This memo covers a search through 8 crystals that contain germanium for a density of 10.77 g/cm³, with a tolerance of 0.20 g/cm³. I run LDA calculations in the unnamed code on one candidate at a time.

The mean atomic mass of each candidate is known in advance, as listed here.

| candidate | mean atomic mass (u) |
|---|---|
| Si3Ge9N16 (P1) | 34 |
| Si2Ge3Sn (P3m1) | 65 |
| Si2Ge3C (I-4m2) | 48 |
| Nb4GeC3 (P-43m) | 60 |
| GeSnN2 (R-3m) | 55 |
| Ba2Ge2Te3Se3 (Cm) | 104 |
| Ir7Si2Ge2 (P3m1) | 141 |
| ZrSiGe2Se8 (C2/m) | 75 |

Among crystals that contain germanium, a higher mean atomic mass has mostly gone with a higher density in earlier results, so I chose the next candidate on that basis.

First run: ZrSiGe2Se8, giving 5.66 g/cm³. Since the result is below the target, I picked a crystal with a higher mean atomic mass: Ba2Ge2Te3Se3, at 104 u. It gives 5.96 g/cm³. Below the target, so next comes Ir7Si2Ge2, whose mean atomic mass is higher at 141 u. It gives 15.90 g/cm³. Result: no match. Based on the results so far and the search rule, the crystal I am looking for should have a mean atomic mass between 104 u and 141 u, but none of the untried candidates falls in that range. The closest was Ba2Ge2Te3Se3, at 5.96 g/cm³. Total effort: three runs.